Calculations with r2SCAN in GPAW 26.7.0 are used to locate the biaxial strain in the (010) plane at which the band gap of Zn2Cd4Te5Se (Pmm2) reaches 0.87 eV to within 0.01 eV. Runs are limited to 0, +0.8, +1.6 and +2.4 %, and no intermediate settings are available.

At +0.8 %, the starting point, the result is 1.05 eV. Because this is above the target and one run cannot show the trend, a second run at +1.6 % is needed. It yields 0.96 eV. A straight line through the last two runs reaches the target at about +2.40 %. The nearest available setting is +2.4 %, which gives 0.87 eV. With this, the target of 0.87 eV is met within the tolerance, and the search stops here.